This search varies the biaxial strain in the (0001) plane for ReWMo2S8 (P3m1). The target is a density of 6.401 g/cm³, give or take 0.020 g/cm³. The calculations use PBE+D3(BJ) in GPAW. Runs are possible only at 0, +0.75, +1.5 and +2.25 %.

At 0 %, the first run yields 6.593 g/cm³. The value so far is too high. We know that stretching a crystal usually lowers its density. This points to +1.5 % as the next setting. It gives 6.444 g/cm³. A linear estimate from the last two runs points to about +1.93 %. We run at +2.25 %, the closest setting available. The result is 6.366 g/cm³. Neither +1.5 % nor +2.25 % gives a result within the tolerance. Their results lie on either side of 6.401 g/cm³. Of the two, +2.25 % comes closer, with 6.366 g/cm³. A straight line through both results meets the target at about +1.91 %.

All runs described above are listed here in order.

| strain (%) | density (g/cm³) |
|---|---|
| 0 | 6.593 |
| 1.5 | 6.444 |
| 2.25 | 6.366 |